Search for a target Fermi velocity among crystals of space group P2/m

Which of 10 crystals of space group P2/m has a Fermi velocity of 3.169 ×10⁵ m/s, within 0.200 ×10⁵ m/s? To answer this, the Fermi velocity is computed with PBE, using GPAW, for one candidate at a time. The table below lists the mean nearest-neighbour distance of each candidate, taken from earlier calculations.

| candidate | mean nearest-neighbour distance (Å) |
|---|---|
| MnFe2Ni | 2.473 |
| AlCoCu2 | 2.482 |
| AgW3 | 2.681 |
| Ag3Pt | 2.808 |
| ZrW2Mo | 2.763 |
| TaVRe2 | 2.675 |
| TaW3 | 2.771 |
| RuW3 | 2.704 |
| CoCu2Ag | 2.620 |
| Ti2MnMo | 2.568 |

The choice is guided by earlier results for crystals of space group P2/m, in which a larger mean nearest-neighbour distance was mostly accompanied by a higher Fermi velocity.

The calculation for MnFe2Ni, the first candidate, gives 2.253 ×10⁵ m/s. The value falls short of the target. The next choice is Ti2MnMo, which has a larger mean nearest-neighbour distance of 2.568 Å, and the calculation gives 3.285 ×10⁵ m/s. This crystal meets the target of 3.169 ×10⁵ m/s within the tolerance, and the search ends after two runs.